**Target maximum zone-centre phonon frequency without LO shift: candidates among crystals that contain hafnium**

The task is to find a maximum zone-centre phonon frequency without LO shift of 210.66 cm⁻¹, within 20.00 cm⁻¹, among 15 crystals that contain hafnium. Candidates are calculated one at a time using LDA in GPAW 26.7.0.

For each candidate, the bulk modulus is known from earlier calculations and is shown below.

| candidate | structure | bulk modulus (GPa) |
|---|---|---|
| HfPdGe | half-Heusler | 161.17 |
| HfC | rock salt | 269.10 |
| HfRu | CsCl type | 227.31 |
| HfAg3C | Pm-3m | 161.36 |
| HfGeO4 | Cmmm | 250.21 |
| HfPdPb | half-Heusler | 137.20 |
| ZrHfB2 | P4/mmm | 185.55 |
| HfSeS | P3m1 | 39.51 |
| HfNiGe | half-Heusler | 170.87 |
| HfSiC2 | P3m1 | 179.21 |
| HfTiN2 | P-6m2 | 301.43 |
| HfNiSi | half-Heusler | 178.15 |
| HfSe2 | CdI2 type | 36.09 |
| ZrHfGe2 | P4/mmm | 130.07 |
| Zr3HfO8 | C222 | 196.95 |

Earlier results for crystals that contain hafnium show that those with a higher bulk modulus mostly have a higher maximum zone-centre phonon frequency without LO shift. This guides the choice of candidates. We begin with HfGeO4, which gives 828.31 cm⁻¹. This is too high, so the next candidate has a lower bulk modulus: HfSeS, with 39.51 GPa. It gives 305.74 cm⁻¹. To bring the value down, the next candidate has a lower bulk modulus. This is HfSe2 at 36.09 GPa, giving 220.03 cm⁻¹. This is within the tolerance, so this crystal is the one sought.